# Searching crystals of space group R-3m for a given band gap

Which of 9 crystals of space group R-3m has a band gap of 0.630 eV, within 0.030 eV? The band gap is calculated with r2SCAN+rVV10 in VASP, one candidate at a time. The structures used here come from an earlier relaxation with r2SCAN.

The mean atomic mass of each candidate is already known and listed below.

```
candidate	mean atomic mass (u)
SrZrN2	51.71
MgPt	109.69
BAs	42.87
MoSn3S8	59.05
ZnGeO2	42.50
Sc4InN5	36.47
BaZrN2	64.14
InAg	111.34
CaZrN2	39.83
```

For crystals of space group R-3m, earlier results suggest that a higher mean atomic mass usually comes with a smaller band gap, so the choice follows that trend. We start with CaZrN2, which gives 0.816 eV. Since the value exceeds the target, we turn to a crystal with a higher mean atomic mass, SrZrN2 (51.71 u). Its result is 0.587 eV. A straight line through the last two results puts the target at a mean atomic mass of about 49.48 u. Of the remaining candidates, BAs comes nearest (42.87 u) and gives 0.456 eV. The result for BAs departs from the expected trend and takes the value away from the target, so the mean atomic mass cannot be all that matters. The search continues. A candidate with a lower mean atomic mass should bring the value up. The next one is ZnGeO2, whose mean atomic mass is 42.50 u, and it gives 0.643 eV. In total four runs were needed, and the crystal found is ZnGeO2, with 0.643 eV.